Finding the biaxial strain in the (001) plane that gives TaNbO5 (P2_1/m) a wanted band gap

We want the band gap of TaNbO5 (P2_1/m) to be 1.64 eV, within 0.02 eV, and vary the biaxial strain in the (001) plane to get there. The calculations use PBE in SIESTA. Structural relaxation was done first, with PBEsol, and the calculations here were run on the resulting structures. Only the following settings can be run: -4.5, -3, -1.5 and 0 %.

Starting at 0 %, the value comes out as 2.02 eV. First run: extreme setting, value too high. Only the settings on one side remain, so -3 % comes next. Result: 1.63 eV.

That is close enough to the target 1.64 eV, and the search ends after two runs. Exactly 1.64 eV would correspond to about -2.92 %, interpolated between the runs.